The aim is to find the strain along [100] under uniaxial stress for which TiTaSi2Ge2 (F222) has a volume per atom of 14.774 Å³, to within 0.010 Å³. Calculations with PBEsol, carried out in VASP 6.6.1, serve this purpose. Calculations can be performed only at the following settings: -2.25, -1.5, -0.75 and 0 %.

The search begins at 0 %, where the result is 14.854 Å³. The result so far is too high. The relation that stretching a crystal usually gives it more volume determines the side on which the search continues, and the calculation at -0.75 % yields 14.779 Å³. The target is thereby reached within the tolerance, and the search closes after two runs.